Dependence of the strain normal to the plane of AlGaO3 (R3c) on the biaxial strain in the (10-10) plane

Calculations with PET-OMAD-S, performed in UPET 0.3.1, are used to find the biaxial strain in the (10-10) plane at which AlGaO3 (R3c) has a strain normal to the plane of -0.97 %, allowing a deviation of 0.10 %. Calculations are available only at the settings -1.5, -0.75, +0.75 and +1.5 %.

At -0.75 %, the first calculation yields 0.53 %. The value so far is too high. Since a crystal that is stretched in a plane usually gets thinner across it, the next run used +1.5 %, which gave -1.01 %. This is close enough to the target of -0.97 %, and the search stops.